For SiO2 (rutile), the minimum direct gap depends on the strain along [100] under uniaxial stress. Runs with PBEsol in Quantum ESPRESSO are used to find where it equals 5.398 eV, within 0.007 eV. Runs are possible at -1, 0, +1 and +2 % and at no other setting.

The first run, at 0 %, gives 5.482 eV. This is too high. One run does not show which way to go, so a second run follows at -1 %. It gives 5.541 eV. A straight line through the last two runs reaches the target at about +1.4 %. The nearest available setting is +1 %, and it gives 5.436 eV. A linear estimate from the last two runs puts the target near +1.7 %. We run at +2 %, the closest available setting, and obtain 5.399 eV. With this result the target is met within the tolerance. In total the search took four runs.